Goal: a density of states near the Fermi level of 0.793 states/eV per atom for Ti2SiPb (P-6m2), within 0.008 states/eV per atom, by tuning the biaxial strain in the (0001) plane. Calculations: PBEsol in VASP. For this, I am restricted to runs at -1.5, -1, -0.5 and 0 %.

The first run, at 0 %, gives 0.625 states/eV per atom. My starting point was already at the end of the range, and the result there was too low. That leaves only one direction to go, so the next run was −1 %, which gave 0.728 states/eV per atom. A straight line through the last two runs reaches the target at about −1.63 %. The nearest setting available is −1.5 %, which gives 0.794 states/eV per atom. That matches 0.793 states/eV per atom within tolerance. Done.